Calculations with LDA in CP2K 2026.2 are used to determine the biaxial strain in the (001) plane at which the maximum zone-centre phonon frequency without LO shift of Si2Ge (Imm2) equals 490 cm⁻¹, within 1 cm⁻¹. Calculations are available only at the following settings: -0.8, 0, +0.8 and +1.6 %.

The search starts at +1.6 %, with a result of 479 cm⁻¹. The first run used the extreme setting at one end of the available range, and its value was already too low. Only settings on one side of it could therefore raise the value, and the next run used +0.8 %, which gave 484 cm⁻¹. A linear estimate based on the last two runs points to about -0.16 %, and the nearest available setting, 0 %, yields 489 cm⁻¹. The result agrees with the target of 490 cm⁻¹ within the tolerance, so no further runs were made.